A mean nearest-neighbour distance of 2.14 Å, within 0.03 Å, is looked for among 10 crystals that contain germanium. Candidates are calculated singly with PBE in CP2K. Already available for all candidates is the mean atomic mass, as listed below.

\begin{tabular}{lr}
\hline
candidate & mean atomic mass (u) \\
\hline
Ba3GeSnB6O16 (P1) & 34.2 \\
MgGeTeSe (P4/mmm) & 75.9 \\
La2Ru6SiGe3 (P-6m2) & 94.2 \\
Ta2SiGe (Pmm2) & 115.7 \\
CoPdSiGe (Pmn2\_1) & 66.5 \\
TiNbGe2 (Cmmm) & 71.5 \\
GeBi2Te2S2 (I-4m2) & 115.7 \\
V2GeO (Cmmm) & 47.6 \\
Si4Ge6SnPb (Cm) & 72.8 \\
Na2HgGeO4 (Pmm2) & 47.9 \\
\hline
\end{tabular}

The candidates were chosen with the help of a trend seen in earlier results for crystals that contain germanium: where the mean atomic mass is higher, the mean nearest-neighbour distance is mostly larger as well. For CoPdSiGe, the first candidate, a mean nearest-neighbour distance of 2.37 Å is calculated. With the result above the target, Na2HgGeO4 is calculated next, as its mean atomic mass of 47.9 u is lower. This yields 2.14 Å. This crystal is therefore the one that was sought, and the search ends after two runs.